**Finding the biaxial strain in the (001) plane at which Zn3Te2S (C222) has a given volume per atom**

Find the biaxial strain in the (001) plane for which the volume per atom of Zn3Te2S (C222) equals 25.24 Å³, within 0.05 Å³. The calculations use Stillinger-Weber and run in LAMMPS 22 Jul 2025. A calculation is possible at -2.4, -1.2, 0, +1.2 and +2.4 %, but at no other setting.

At 0 %, the first calculation gives 25.46 Å³. We have a value that is too high. It is known that stretching a crystal usually gives it more volume. This points to -2.4 % as the next setting. That run gives 24.99 Å³.

The last two runs define a straight line. On it, the target lies at roughly -1.1 %. The closest setting we can use is -1.2 %, which gives 25.22 Å³. This is within the tolerance, so the search ends.